## On the choice of pressure that gives LiI (rock salt) a desired mean nearest-neighbour distance

For LiI (rock salt), the aim is to find the pressure at which the mean nearest-neighbour distance comes to 2.9084 Å within 0.0070 Å. Calculations with r2SCAN, carried out in GPAW, settle the matter. The calculations, however, can be carried out only at the settings 0, 1, 2, 3 and 4 GPa, and the answer must therefore be sought among these values.

Starting at 0 GPa, one obtains 3.0149 Å.

It is known that pressure usually brings the atoms closer together. With the current value too high, this fixes the side on which the search must continue, and the run with 1 GPa returned 2.9723 Å.

Since the last step moved towards the target without reaching it, the setting is carried on to 3 GPa, which yields 2.9064 Å.

The result falls within the tolerance of the target, and the search is complete after three runs.

An interpolation between the runs places the point of exactly 2.9084 Å at about 2.94 GPa.